Finding the pressure that gives ZnSiN2 (R-3m) the wanted minimum direct gap

We searched for the pressure that brings the minimum direct gap of ZnSiN2 (R-3m) to 2.864 eV within 0.008 eV, calculating each setting with PBEsol in CP2K. The available runs are restricted to 0, 2, 4, 6 and 8 GPa, and intermediate settings were not computed.

We started at 0 GPa, which gives 2.739 eV.

With the first run at an extreme setting giving too low a value, there was only one way to go, and 4 GPa was run next, giving 2.821 eV.

A linear estimate from the last two runs points to about 6.1 GPa. We used 6 GPa, as near to this as possible, and found 2.861 eV.

This is within the tolerance, which ends the search after three runs.